**Search over strain along [110] under uniaxial stress for the target volume per atom of KCdSb (P4/nmm)**

At what strain along [110] under uniaxial stress does the volume per atom of KCdSb (P4/nmm) reach 31.55 Å³, within 0.02 Å³? Calculations with AM05 in VASP were used to find out. Bear in mind that we can only look at -1.5, -0.75, 0, +0.75 and +1.5 %, since those are the settings for which runs can be done here.

At +1.5 %, the starting point, the result is 31.93 Å³.

The value so far is too high. Since stretching a crystal usually gives it more volume, the next setting to try is 0 %, which gives 31.74 Å³.

A straight line through the last two runs reaches the target at about -1.50 %. The nearest available setting is -1.5 %, which gives 31.56 Å³.

At -1.5 % the result is 31.56 Å³, close enough to 31.55 Å³. The search took three runs.